Among 10 crystals that contain bismuth, a crystal with a maximum zone-centre phonon frequency without LO shift of 120 cm⁻¹, within 3 cm⁻¹, is sought. Candidates are calculated one after the other with LDA in SIESTA 5.4.2. For each candidate, the mean nearest-neighbour distance has been determined in earlier calculations. These values are collected in the table below.

```json
[
  {"candidate": "Ge2Bi2Se5 (P-3m1)", "mean nearest-neighbour distance (Å)": 2.83},
  {"candidate": "CuBiPI (R3m)", "mean nearest-neighbour distance (Å)": 2.70},
  {"candidate": "Zn2BiBr (P3m1)", "mean nearest-neighbour distance (Å)": 2.66},
  {"candidate": "BiAsTeSe2 (R3m)", "mean nearest-neighbour distance (Å)": 2.82},
  {"candidate": "AuBiPI (R3m)", "mean nearest-neighbour distance (Å)": 2.78},
  {"candidate": "AgBiPI (R3m)", "mean nearest-neighbour distance (Å)": 2.78},
  {"candidate": "Bi2Se3 (R-3m)", "mean nearest-neighbour distance (Å)": 2.91},
  {"candidate": "TaNbBi2 (Imm2)", "mean nearest-neighbour distance (Å)": 2.85},
  {"candidate": "BiSb (R3m)", "mean nearest-neighbour distance (Å)": 3.00},
  {"candidate": "Pb2Bi2Se5 (P-3m1)", "mean nearest-neighbour distance (Å)": 2.96}
]
```

Among crystals that contain bismuth, a larger mean nearest-neighbour distance has mostly been found together with a lower maximum zone-centre phonon frequency without LO shift in earlier results. The choice of the next candidate is guided by this.

A first calculation was made for Bi2Se3, giving 183 cm⁻¹. The last result lies above the target, which points to a crystal with a larger mean nearest-neighbour distance. BiSb, at 3.00 Å, produces 119 cm⁻¹. With this result, the crystal sought is identified, and the search is stopped.